### Cd6Te5Se (Cm): band gap controlled by share of Cd replaced by Mg

The band gap of Cd6Te5Se (Cm) is to be brought to 1.8 eV, within 0.1 eV, by varying the share of Cd replaced by Mg. Each run is a PBEsol calculation in VASP. Runs are possible only at the following settings: 0, 33.3, 50, 83.3 and 100 %.

A first run at 0 % yields 0.5 eV. An extreme setting was tried first, and its value is too low. The search therefore moves to the remaining side, starting with 50 %, which yields 1.4 eV. The last two runs give a linear estimate of about 72 %. At 83.3 %, the nearest available setting, the result is 1.9 eV. This lies within the tolerance of the target, so no further run is needed. Total: three runs.